We are given 9 crystals of the WC type and need one with a Fermi velocity of 5.5 ×10⁵ m/s, to within 0.1 ×10⁵ m/s. Candidates are calculated one by one using LDA (VWN) in FLEUR MaX-R8.1. These values were computed on structures relaxed beforehand with PBE. Already available for each candidate is its mean atomic mass, as listed here.

| candidate | mean atomic mass (u) |
|---|---|
| VN | 32.5 |
| TaAl | 104.0 |
| MoC | 54.0 |
| NiCu | 61.1 |
| NbAl | 59.9 |
| TiAl | 37.4 |
| TaP | 106.0 |
| AlAg | 67.4 |
| AlW | 105.4 |

Earlier results for crystals of the WC type show that those with a higher mean atomic mass mostly have a higher Fermi velocity. This guides the choice of the next candidate.

For TiAl, the first candidate, the result is 2.9 ×10⁵ m/s.

To bring the value up, the next candidate has a higher mean atomic mass: AlAg (67.4 u). It returns 9.8 ×10⁵ m/s.

Drawing a straight line through the last two points suggests a mean atomic mass of roughly 48.7 u. We take MoC, with 54.0 u, and obtain 5.5 ×10⁵ m/s.

That result matches the target of 5.5 ×10⁵ m/s, and the search stops after three runs.